**Finding a crystal with a given density of states near the Fermi level among crystals of space group Pm-3m that contain carbon**

There are 9 crystals of space group Pm-3m that contain carbon to choose from. The aim is a density of states near the Fermi level of 0.58 states/eV per atom, within 0.01 states/eV per atom. Candidates are calculated one after the other with TPSS in VASP.

Earlier calculations give the mean nearest-neighbour distance of each candidate. The table lists them.

```
candidate  mean nearest-neighbour distance (Å)
TaNb3C4                                  2.250
In4CN3                                   2.359
Zr4CN3                                   2.310
Hf4CN3                                   2.277
V4CN3                                    2.061
Ti4CN3                                   2.132
Hf3TaC4                                  2.295
Sc4CN3                                   2.277
YC6                                      1.545
```

For crystals of space group Pm-3m that contain carbon, earlier results link mean nearest-neighbour distance and density of states near the Fermi level. When the mean nearest-neighbour distance is larger, the density of states near the Fermi level is mostly lower. This guides the search. First, Zr4CN3 is calculated. Its density of states near the Fermi level is 0.29 states/eV per atom. The value is too low. We therefore choose a crystal with a smaller mean nearest-neighbour distance. That crystal is V4CN3, with 2.061 Å. It gives 0.77 states/eV per atom. Drawing a straight line through the two latest results gives a mean nearest-neighbour distance of about 2.160 Å. The nearest candidate left is Ti4CN3, with a mean nearest-neighbour distance of 2.132 Å. Its result is 0.36 states/eV per atom. The closest result of the search was 0.77 states/eV per atom, found for V4CN3. By the guiding rule and the values obtained, the wanted mean nearest-neighbour distance lies between 2.061 Å and 2.132 Å. None of the untried candidates reaches that range. The search ends at this point.